To determine at which share of Ge replaced by Si the formation energy of GeO2 (Pbcn) comes to -1.73 eV/atom (within 0.05 eV/atom), we performed a series of SevenNet-0+D3(BJ) calculations with SevenNet. Runs can be carried out only at 0, 25, 50, 75 and 100 %, with no intermediate settings.

At 50 %, the initial run returns -2.20 eV/atom. As the value falls short of the target and one run alone gives no indication of direction, we tried 0 % next and obtained -1.73 eV/atom. The value is within the tolerance, which ends the search.